Finding the share of N replaced by C that gives Hf3Nb5N8 (Amm2) a target mean nearest-neighbour distance

Runs with PET-MAD-S 1.6 in UPET are used to find the share of N replaced by C at which the mean nearest-neighbour distance of Hf3Nb5N8 (Amm2) equals 2.239 Å within 0.003 Å. Calculations are available only at the following settings: 0, 25, 62.5, 87.5 and 100 %.

A first calculation at 100 % yields 2.245 Å. Starting at an extreme setting gave a value above the target. The remaining candidates therefore all lie on one side, and 87.5 % is tried next. The result is 2.238 Å. That falls within the tolerance, which ends the search. It took two runs in total. Exactly 2.239 Å would follow at about 89.3 %, interpolated between the runs.